We seek the pressure at which Co4SnP (P-6m2) attains a lattice parameter a of 4.075 Å to within 0.005 Å, determining it through MACE-MPA-0 calculations in MACE 0.3.16. Only the settings 0, 4, 8 and 16 GPa are accessible to the calculations, which restricts the comparison to these points.

A calculation at 4 GPa provides the starting value of 4.061 Å. The result so far was too low, and since pressure usually shortens the lattice parameters, the next run used 0 GPa, which gave 4.088 Å. The target of 4.075 Å falls between the results for 0 GPa and 4 GPa, two neighbouring settings, and since neither is within the tolerance, the search concluded without a match. The closest result is that of 0 GPa, at 4.088 Å, while a straight line between the two points meets the target at about 1.9 GPa.